Maximum zone-centre phonon frequency without LO shift screening of crystals of three elements

The task is to find which of 12 crystals of three elements has a maximum zone-centre phonon frequency without LO shift of 377.9 cm⁻¹, within 20.0 cm⁻¹. We calculate the maximum zone-centre phonon frequency without LO shift one candidate at a time with GFN1-xTB in tblite. The following table gives the mean atomic mass of every candidate.

| candidate | mean atomic mass (u) |
|---|---|
| Si5GeSn2 (Pm) | 56.31 |
| TiSi3C4 (P3m1) | 22.52 |
| HfTi3C4 (C2/m) | 46.27 |
| Al5In2P7 (R3m) | 41.53 |
| InB3P4 (P-4m2) | 33.89 |
| AlInP2 (P3m1) | 50.94 |
| TaW3S8 (Pmm2) | 82.41 |
| Co3PtSi4 (Pm) | 60.53 |
| Si5CN8 (R-3m) | 18.89 |
| Si5Ge3C4 (P3m1) | 33.86 |
| Si2GeSn (R3m) | 61.88 |
| Al5As3P2 (Cm) | 42.16 |

For crystals of three elements, earlier results link a higher mean atomic mass to a lower maximum zone-centre phonon frequency without LO shift in most cases, and the search follows this trend.

We start with Si5GeSn2, which gives 450.1 cm⁻¹. To bring the value down, we pick a crystal with a higher mean atomic mass, Si2GeSn at 61.88 u. It gives 379.8 cm⁻¹. This crystal fits the target of 377.9 cm⁻¹, and the search stops here.